We search for the biaxial strain in the (0001) plane that brings the volume per atom of Si6PbC7 (R3m) to 11.32 Å³. The tolerance is 0.01 Å³. All runs use PET-MAD-S 1.6 in UPET. Runs are possible only at -1.5, -1, -0.5 and 0 %.

At 0 %, the first run yields 11.42 Å³. The current value is too high. The next setting follows from physics, because stretching a crystal usually gives it more volume. We choose −1 %. It yields 11.23 Å³. A straight line through the two latest points suggests −0.53 %. Running at −0.5 %, as close as the settings allow, gives 11.32 Å³. This falls within the tolerance of the target value, 11.32 Å³. The search ends after three runs.

The following table collects every run, in order of execution.

```
strain (%),volume per atom (Å³)
0,11.42
-1,11.23
-0.5,11.32
```